Screening of crystals that contain nickel for a target mean nearest-neighbour distance

Target: a mean nearest-neighbour distance of 1.7932 Å within 0.0300 Å, among 12 crystals that contain nickel. Each candidate was calculated individually with rev-vdW-DF2 using VASP.

The following table lists the known mean atomic mass of each candidate.

\begin{tabular}{lrr}
\hline
candidate & structure & mean atomic mass (u) \\
\hline
FeNi & CsCl type & 57 \\
NiPt3Se4 & R3m & 120 \\
NiSbS3 & C2/m & 55 \\
ScNi6AsP3 & P-6m2 & 51 \\
NiBr2 & R-3m & 73 \\
CoNiN2Cl2 & Amm2 & 36 \\
NiO2 & Fmmm & 30 \\
NiPTe3 & C2/m & 94 \\
Ni2SeS & P3m1 & 57 \\
NiBN2 & P-6m2 & 24 \\
Ni2Bi2Se3S3 & R3 & 87 \\
MnNiSb2S6 & C2 & 55 \\
\hline
\end{tabular}

Among crystals that contain nickel, a higher mean atomic mass has mostly gone with a larger mean nearest-neighbour distance in earlier results, and the selection was made accordingly.

For NiSbS3, the first candidate, the calculated mean nearest-neighbour distance is 2.3569 Å. To lower the result, a candidate with a lower mean atomic mass was selected: NiBN2, with 24 u. It gives 1.6386 Å. Connecting the last two results by a straight line gives a mean atomic mass of about 31 u for the target. The next candidate, NiO2 (30 u), gives 1.7787 Å. This crystal meets the criterion, and the search stops here.